To determine the pressure at which CO2 (R-3c) attains a minimum optical phonon frequency of 53.06 cm⁻¹, within 2.00 cm⁻¹, a series of HSE06+D3 calculations was carried out in VASP. Only the settings 0, 1, 2, 3 and 4 GPa can be examined, as the runs are restricted to these values.

A first run at 0 GPa produces 23.34 cm⁻¹.

With the first run placed at one end of the range of settings and its result too low, the remaining candidates all lay on one side, and the following run, at 1 GPa, gave 35.85 cm⁻¹.

According to a linear estimate from the last two runs, the target lies near 2.4 GPa. At 2 GPa, the nearest setting available, the calculation yields 43.60 cm⁻¹.

A straight line through the last two results reaches the target at about 3.2 GPa. The nearest available setting is 3 GPa, which gives 52.44 cm⁻¹.

This is close enough to the target of 53.06 cm⁻¹, and the search ended after four runs.